At which pressure does the maximum zone-centre phonon frequency without LO shift of YGa5Co (P4/mmm) reach 275.15 cm⁻¹, within 1.00 cm⁻¹? Calculations with PBE in the unnamed plane-wave code answer this. Only the settings 0, 1.5, 3 and 6 GPa are available for a run, and the search stays within them.

The first run, at 0 GPa, gives 244.86 cm⁻¹. The search starts at the end of the available range, but the value there is too low. As a result, every remaining candidate lies on one side, and 3 GPa comes next. It yields 260.72 cm⁻¹. A straight line through the last two runs reaches the target at about 5.7 GPa. The nearest available setting is 6 GPa, and it gives 274.79 cm⁻¹. The run at 6 GPa gives 274.79 cm⁻¹, which meets the target of 275.15 cm⁻¹. The search takes three runs.